Which of 10 crystals that contain tellurium has a minimum direct gap of 0.458 eV, within 0.040 eV? We calculate the minimum direct gap for one candidate at a time, with LDA in GPAW. The geometries are those relaxed with r2SCAN+D3(BJ), not with the method used for the values. The mean atomic mass of every candidate is already known. The table lists it.

```
candidate,structure,mean atomic mass (u)
Te3Cl2,P2_1/c,90.74
Bi2Sb4Te9,Cm,136.89
Ga2TeSe,R3m,86.50
BiSb3Te2Se4,Cm,114.53
ZnTe,R-3m,96.49
Hg2TeO3,Pma2,96.13
Bi2As4Te8Se,Cm,121.16
Mg2In2Te2Se3,P-3m1,85.60
GeSnTeSe,P-6m2,99.48
TeBr2,rutile,95.80
```

We draw on earlier results for crystals that contain tellurium. In these, a higher mean atomic mass mostly means a smaller minimum direct gap. That steers the choice. First we calculate Mg2In2Te2Se3. We get 1.127 eV. This is too high. So we pick a crystal with a higher mean atomic mass: GeSnTeSe, with 99.48 u. It gives 0.482 eV. This is the crystal we are looking for, so the search ends.